For TiVSi4 (F222), the biaxial strain in the (001) plane is sought at which the volume per atom comes to 13.576 Å³ within 0.070 Å³. The runs use r2SCAN in VASP. Calculations are available only at the following settings: -3, -1.5, 0, +1.5 and +3 %.

A first run is made at 0 %. It gives 13.216 Å³. It is known that stretching a crystal usually gives it more volume. As the value is too low, the search moves to +1.5 % and obtains 13.550 Å³. The value falls inside the tolerance around the target, 13.576 Å³, and the search ends.